The target is a band gap of 1.509 eV for MgZn3O4 (P3m1), within 0.010 eV. The setting to vary is biaxial strain in the (11-20) plane. Each run uses PBEsol+U in VASP. These calculations used fixed structures. They had been relaxed earlier with PBEsol. The settings at which a calculation may be performed are restricted to -2.4, -1.2, 0, +1.2 and +2.4 %.

At 0 %, the first run yields 1.698 eV.

The value is too high. With one run, the direction is open. A second run at +2.4 % yields 1.507 eV.

This is within the tolerance. The search ends here.